Calculations with PBEsol in VASP 6.6.1 were used to find the pressure that brings the band gap of CaSnO3 (R3m) to 1.44 eV within 0.06 eV. Calculations are available only at 0, 4, 8 and 16 GPa.

The first run, at 16 GPa, gives 2.65 eV. A value that is too high at the very end of the range leaves only the settings on one side to be tried, and the search accordingly moved to 4 GPa, where the result was 1.75 eV. From a straight line through the previous two runs, the target is expected at about −0.1 GPa. The next run was therefore made at 0 GPa and gives 1.41 eV. The deviation from the target of 1.44 eV is within the tolerance, and the search ends after three runs.